Selection from films that contain mercury by electron affinity

Which of 13 films that contain mercury has an electron affinity of 3.06 eV, within 0.05 eV? The electron affinity is calculated with HSE06 in VASP, one candidate at a time. The crystal structures had been relaxed beforehand with PBEsol.

The table lists the band gap of the candidates, as obtained in earlier calculations.

```
candidate,crystal structure,film,band gap (eV)
CdHg2Te3(010),–,"14 Å, Te at the surface",1.268
CdHg2Se3(11-20),P3m1,8.7 Å,1.554
Zn3Hg2SeS4(010),Imm2,5.9 Å,2.026
CdHgTeSe(11-20),R3m,4.5 Å,2.245
Zn2Hg2TeS3(11-20),–,"8 Å, Te at the surface",2.390
MgZnHgTe3(11-20),P3m1,4.5 Å,2.821
Hg5TeSe4(100),I-4m2,8.8 Å,1.160
HgCdTe2(11-20),R3m,4.6 Å,2.312
HgTe(10-10),wurtzite,16.0 Å,0.778
HgSe(110),zinc blende,8.8 Å,1.279
MgHgTeSe(11-20),R3m,11.1 Å,1.725
ZnHgS2(11-20),–,"8 Å, S at the surface",2.428
Zn3CdHgS5(11-20),R3m,7.8 Å,2.722
```

As a guide, earlier data on films that contain mercury show that the electron affinity is mostly smaller for those whose band gap is larger.

The calculation for HgCdTe2(11-20), chosen first, gives an electron affinity of 3.29 eV.

With the result too high, the search turns to a larger band gap. Zn3CdHgS5(11-20), with 2.722 eV, gives 3.88 eV.

Against the rule of thumb, Zn3CdHgS5(11-20) moved the result away from the target. The band gap is therefore not the only factor, and the search goes on. With the result too high, the search turns to a larger band gap. MgZnHgTe3(11-20), with 2.821 eV, gives 3.05 eV.

The result agrees with the target of 3.06 eV within the tolerance. The search ends with this crystal.